Question: at which biaxial strain in the (111) plane does the minimum direct gap of HfV2O7 (Pa-3) reach 4.07 eV, within 0.01 eV? Calculations with HSE06 in VASP answer it. The structures were relaxed beforehand with PBEsol, a different method. We can run at 0, +0.8, +1.6 and +2.4 % only.

A first run at +1.6 % yields 4.02 eV.

Too low. One run gives no direction, so the second is at +2.4 %, giving 3.97 eV.

A straight line through the last two runs reaches the target at about +0.80 %. The nearest available setting, +0.8 %, gives 4.06 eV.

That is close enough to the target of 4.07 eV, and the search stops after three runs.